This entry tracks a search for the strain along [0001] under uniaxial stress that brings the volume per atom of TiS (NiAs type) to 14.872 Å³, within 0.005 Å³, using PBE calculations in Quantum ESPRESSO. Calculations are available only at the following settings: -1, -0.5, 0, +0.5 and +1 %.

The first run, at +0.5 %, gives 14.883 Å³.

The value so far is too high. Since stretching a crystal usually gives it more volume, the next setting to try is 0 %, which gives 14.858 Å³. Here the available settings are simply too coarse. The target of 14.872 Å³ falls between neighbouring settings 0 % and +0.5 %, and neither result is within the tolerance. Interpolating in a straight line gives about +0.28 %. The closest actual result is 14.883 Å³, for +0.5 %.